Calculations with vdW-DF-cx in SIESTA are used to identify which of 15 crystals that contain zinc has a band gap of 1.738 eV, within 0.100 eV. The candidates are treated one at a time. The calculations were performed on structures relaxed beforehand with PBE.

The following table gives the mean atomic mass of every candidate, which is known in advance.

| candidate | structure | mean atomic mass (u) |
|---|---|---|
| MgZn5O6 | R3 | 37.27 |
| ZnBe3Te2S2 | R3m | 51.47 |
| MgZnO2 | Pm | 30.42 |
| BaZnBO3F | P-6 | 40.07 |
| ZnSnN2 | Pna2_1 | 53.03 |
| MgHfZn4 | Pmma | 77.39 |
| Zn2GeSbP | P4mm | 71.22 |
| MgZn4CdO6 | Cm | 41.19 |
| Mg4ZnO5 | R-3m | 24.26 |
| Zn2CdHgS4 | P3m1 | 71.50 |
| MgZnSn2O6 | R3 | 42.31 |
| Mg4ZnS5 | C2/m | 32.29 |
| ZnSiN2 | Pna2_1 | 30.37 |
| ZnCu4 | P-6m2 | 63.91 |
| MgZnIn4O8 | F-43m | 48.35 |

The choice is guided by earlier results for crystals that contain zinc, in which those with a higher mean atomic mass mostly have a smaller band gap.

1. The first candidate is MgZnIn4O8, whose band gap comes out as 1.436 eV.
2. The result lies below the target. Moving to a lower mean atomic mass, the next candidate is MgZnSn2O6, at 42.31 u, and it gives 1.794 eV.

The search is complete, since this crystal meets the target, 1.738 eV.